Tuning the volume per atom of TiSnC2 (R-3m) by biaxial strain in the (0001) plane

We seek the biaxial strain in the (0001) plane that brings the volume per atom of TiSnC2 (R-3m) to 11.67 Å³. The tolerance is 0.03 Å³. Calculations use revPBE in VASP 6.6.1. Calculations are available only at -3.6, -2.4, -1.2 and 0 %.

The search begins at -1.2 %, with a result of 11.90 Å³.

The current result is too high. It is known that stretching a crystal usually gives it more volume. The search therefore moves to -2.4 %, which gives 11.69 Å³.

The result lies within the tolerance. The search ends after two runs.